One at a time, 11 crystals of space group P-3m1 are calculated with PBEsol in the unnamed code until one has a density of 2.477 g/cm³, within 0.400 g/cm³. Each candidate comes with a known mean atomic mass, listed below.

```
candidate,mean atomic mass (u)
Zr2TiC3,44.4
Hf2NbCN2,81.7
Rb4TaGaF12,45.6
SnSiO4,35.1
MgZnO2,30.4
SiCO4,17.3
Al3Ni2,39.7
CrNiSe2,67.2
SrCd2Sb2,111.2
Cu3Pt2,116.2
SnPb2Se3,128.3
```

In earlier results for crystals of space group P-3m1, mean atomic mass and density mostly rise together, a higher mean atomic mass coming with a higher density. The next candidate is chosen accordingly. First comes SrCd2Sb2, which gives 6.237 g/cm³. This is above the target. A candidate with a lower mean atomic mass should help, and CrNiSe2 has one, at 67.2 u. Its result is 7.190 g/cm³. The result for CrNiSe2 moved away from the target, against the rule of thumb, so the mean atomic mass is not all that counts. The search goes on. We are above the target, so we move to a lower mean atomic mass and take SiCO4 (17.3 u). The result is 2.101 g/cm³. With 2.101 g/cm³, SiCO4 meets the target of 2.477 g/cm³ after three runs.